### Finding the pressure that gives W2SiC (R-3m) a chosen lattice parameter c

Task: find the pressure at which W2SiC (R-3m) has a lattice parameter c of 20.7088 Å, give or take 0.0030 Å. Each run uses r2SCAN in VASP. The available settings are 0, 1.5, 3 and 4.5 GPa. No others can be run.

We start at 0 GPa. The result is 20.7266 Å. So far the value is too high. Since pressure usually shortens the lattice parameters, the search moves to 3 GPa. The result is 20.6912 Å.

From the last two runs, a linear estimate gives roughly 1.5 GPa. The closest setting we can use is 1.5 GPa. There the value is 20.7106 Å. The target is met, so the search finishes.